**InCuAu (Cmcm): adjusting biaxial strain in the (001) plane to reach a given volume per atom**

I ask at which biaxial strain in the (001) plane the volume per atom of InCuAu (Cmcm) reaches 17.875 Å³, within 0.030 Å³, and answer it with PBE calculations in SIESTA 5.4.2. I can only run calculations at the following settings: -2, -1, 0, +1 and +2 %.

A first calculation at 0 % yields 17.706 Å³. So far the result is too low. It is known that stretching a crystal usually gives it more volume. This points me to +1 %, and that run gives 17.888 Å³. This is within the tolerance, so I stop here.